Target surface energy: a search among films with (001) faces that contain copper

Which of these 15 films with (001) faces that contain copper has a surface energy of 2.9 J/m², to within 0.1 J/m²? We find out by calculating candidates one after another with EAM in LAMMPS. We already have the mean nearest-neighbour distance of every candidate from earlier calculations. The table sums it up.

| candidate | crystal structure | film | mean nearest-neighbour distance (Å) |
|---|---|---|---|
| NiCu2(001) | Immm | 11.2 Å | 2.505 |
| AlCu5(001) | P2/m | 19.0 Å | 2.548 |
| Cu3Au2(001) | C2/m | 11.1 Å | 2.557 |
| Al4Cu(001) | Immm | 14.0 Å | 2.654 |
| NiCu4(001) | C2/m | 10.9 Å | 2.507 |
| NiCu5(001) | P2/m | 18.7 Å | 2.528 |
| Cu(001) | fcc | 14.3 Å | 2.547 |
| Co2Cu3(001) | Immm | 6.3 Å | 2.500 |
| Ti2AlCu(001) | P2_1/m | 7.5 Å | 2.641 |
| Al2Cu2Pt(001) | C2/m | 8.9 Å | 2.581 |
| Ni2Cu5(001) | C2/m | 14.9 Å | 2.517 |
| Ni2Cu3(001) | C2/m | 3.9 Å | 2.493 |
| Ni3CuPt2(001) | P2/m | 12.5 Å | 2.512 |
| AlCu3(001) | Pmmn | 9.0 Å | 2.507 |
| Zr2Cu(001) | I4/mmm | 16.6 Å | 2.802 |

The choice is guided by earlier results for films with (001) faces that contain copper, where a larger mean nearest-neighbour distance usually came with a lower surface energy.

1. We start with Ni3CuPt2(001). Its surface energy is 2.6 J/m².
2. That is too low, so we move to a crystal with a smaller mean nearest-neighbour distance: Ni2Cu3(001), at 2.493 Å. It gives 2.9 J/m².

So this is the one, and the search ends here.